## Finding the pressure that sets the mean nearest-neighbour distance of LiAgSi2B2 (P-3m1)

The task is to find the pressure at which LiAgSi2B2 (P-3m1) has a mean nearest-neighbour distance of 2.225 Å, within 0.002 Å. Each trial is a WC calculation in GPAW 26.7.0. The calculations can be carried out only at the following settings: 0, 1.5, 3, 4.5 and 6 GPa.

The first run, at 0 GPa, gives 2.238 Å. As the current value is too high and pressure usually brings the atoms closer together, the search moves to 3 GPa. This gives 2.215 Å. From a linear estimate, about 1.7 GPa should hit the target. The closest available setting is 1.5 GPa, and its result is 2.226 Å. So 1.5 GPa is the answer, since it gives 2.226 Å. This took three runs.

For reference, the following table gathers every run made in this exercise, in the order performed.

| pressure (GPa) | mean nearest-neighbour distance (Å) |
|---|---|
| 0 | 2.238 |
| 3 | 2.215 |
| 1.5 | 2.226 |